Target transverse speed of sound: a search through crystals that contain zirconium

Goal: among 9 crystals that contain zirconium, a crystal with a transverse speed of sound of 2.46 km/s (within 0.07 km/s). Each candidate was run singly with optB88-vdW in CP2K. Known from previous calculations, the mean nearest-neighbour distance of the candidates was as follows.

| candidate | structure | mean nearest-neighbour distance (Å) |
|---|---|---|
| ZrZn | CsCl type | 2.90 |
| ZrSiS | P4/nmm | 2.62 |
| ZrHfCN | P3m1 | 2.30 |
| PbZrO3 | cubic perovskite | 2.27 |
| ZrGeN2 | R-3m | 2.31 |
| ZrSiTe | P4/nmm | 2.81 |
| ZrN | rock salt | 2.31 |
| ZrPdSn | half-Heusler | 2.78 |
| Zr2Pd | I4/mmm | 2.91 |

The next candidate was chosen using earlier results for crystals that contain zirconium, in which a larger mean nearest-neighbour distance mostly came with a lower transverse speed of sound. The first crystal calculated was PbZrO3, with a result of 3.24 km/s. To bring the value down toward the target, a larger mean nearest-neighbour distance was tried: ZrSiS, at 2.62 Å, which gave 4.26 km/s. For ZrSiS, the result moved away from the target, against the expected trend. The mean nearest-neighbour distance alone did not settle it. The search was continued. Result too high. Moved to a larger mean nearest-neighbour distance with Zr2Pd (2.91 Å): 2.45 km/s. Its result lay within the tolerance, so this was the crystal looked for. The search ended after three runs.